**Finding the biaxial strain in the (001) plane that gives FeNi3 (Pmmn) its wanted density of states near the Fermi level**

The task: find the biaxial strain in the (001) plane that gives FeNi3 (Pmmn) a density of states near the Fermi level of 0.968 states/eV per atom, within 0.005 states/eV per atom. We use PBE in VASP 6.6.1. Only the settings 0, +1, +2 and +3 % are available for a run, and the search stays within them.

At 0 %, the first calculation yields 0.901 states/eV per atom. The search starts at the end of the available range, but the value there is too low. As a result, every remaining candidate lies on one side, and +2 % comes next. It yields 0.957 states/eV per atom. We continue in the same direction to +3 %, since the last step did not go far enough. The result is 0.984 states/eV per atom. The target of 0.968 states/eV per atom lies between the results for +2 % and +3 %, two neighbouring settings, but neither result falls within the tolerance. The closest is +2 %, with 0.957 states/eV per atom. A straight line between the two results reaches the target at about +2.4 %.